We sought, among 10 crystals of space group P4/mmm that contain rhodium, a crystal with an elastic constant C13 of 135.68 GPa, within 4.00 GPa. The elastic constant C13 was calculated for one candidate at a time with MACE-MPA-0 in MACE. The volume per atom of each candidate, as known from earlier calculations, is listed in the table below.

```
candidate,volume per atom (Å³)
TaAl2Rh,15.2
Co2RhRu,12.6
Al6RhIr5,13.6
CaRhSO2,15.7
TaAl5Rh4,14.1
AgRh3,15.0
Ti2CuRh,14.7
Al4CoRh,15.7
Fe2PdRh,13.8
Al2RhIr,13.6
```

Among crystals of space group P4/mmm that contain rhodium, a larger volume per atom has in earlier results mostly gone with a lower elastic constant C13. The selection of candidates was guided accordingly.

Starting with CaRhSO2, the calculated elastic constant C13 is 39.67 GPa.

Since the result is too low, a candidate with a smaller volume per atom was selected, namely Fe2PdRh (13.8 Å³), which gives 145.86 GPa.

The last two results, connected by a straight line, point to a volume per atom of around 14.0 Å³. Of those remaining, TaAl5Rh4 lies nearest at 14.1 Å³ and yields 155.08 GPa.

The calculation for TaAl5Rh4 runs counter to the rule of thumb, indicating that factors other than the volume per atom also play a role. Being above the target, this result points to a larger volume per atom. Ti2CuRh, with 14.7 Å³, was therefore calculated next and gives 136.44 GPa.

This crystal meets the requirement, and no further candidates were examined.